# Matching a target shear modulus within a set of crystals that contain tantalum

We want to find, among 10 crystals that contain tantalum, one whose shear modulus is 146.82 GPa to within 5.00 GPa. Each candidate is calculated in turn with PET-OMat-S in UPET. For each candidate, the formation energy is known from earlier work, and the table below summarises it.

| candidate | structure | formation energy (eV/atom) |
|---|---|---|
| HfTaC2 | P-6m2 | -0.5961 |
| TiTaW2Si4 | Pmm2 | -0.2168 |
| Zr2TaNbC2N2 | Pc | -1.1341 |
| TiTaAlCo | Pmmm | -0.2316 |
| HfTa2C3 | Immm | -0.7948 |
| TaCu | CsCl type | 0.1898 |
| TaPt2Mo5 | P-4m2 | -0.1872 |
| Ta2Nb3MoC6 | P3m1 | -0.4563 |
| TaW5N6 | Pm | -0.3799 |
| TaNb2Ge6 | C222 | -0.3064 |

To pick candidates, we rely on what earlier results for crystals that contain tantalum show: those with a higher formation energy mostly have a lower shear modulus.

1. A first calculation for TaCu gives a shear modulus of 25.21 GPa.
2. Because the result is too low, we choose HfTaC2 next, whose formation energy of -0.5961 eV/atom is lower. Its value is 76.17 GPa.
3. Below target. A candidate with a lower formation energy is taken: Zr2TaNbC2N2, formation energy = -1.1341 eV/atom, giving 147.50 GPa.

That matches the target of 146.82 GPa closely enough, and this crystal is the one the search was after.